A search was made among 11 crystals that contain boron for a shear modulus of 137.00 GPa, within 8.00 GPa, with each candidate calculated in turn using PBEsol in VASP 6.6.1.

Earlier calculations had already provided the formation energy for each candidate, as shown below.

| candidate | structure | formation energy (eV/atom) |
|---|---|---|
| Hf2VB6 | R-3m | -0.9260 |
| MgHfB2O6 | R-3 | -2.9403 |
| In2BSbAs2 | Imm2 | 0.0506 |
| ScGaInBN4 | P2/m | -0.5552 |
| ZrNb2B6 | R-3m | -0.8877 |
| Ti4BN3 | Pm-3m | -1.6220 |
| GaInBAs3 | Imm2 | 0.0486 |
| Mg3ScB8 | P6/mmm | -0.3383 |
| CsKB6H6 | F-43m | -0.2872 |
| MnCoB4 | Pmm2 | -0.3123 |
| TiTaB2 | P4/mmm | -0.5502 |

In earlier results for crystals that contain boron, crystals whose formation energy was higher mostly had a lower shear modulus. Candidates were chosen with this in mind. The first candidate was In2BSbAs2, whose shear modulus came out as 35.96 GPa. As the value fell short of the target, the next candidate was Hf2VB6, whose formation energy was lower at -0.9260 eV/atom. The result was 237.55 GPa. By a linear estimate from the two latest results, the target corresponds to a formation energy of about -0.4389 eV/atom. The closest remaining candidate, Mg3ScB8 at -0.3383 eV/atom, yielded 144.69 GPa. This crystal matched the target of 137.00 GPa, and the search ended after three runs.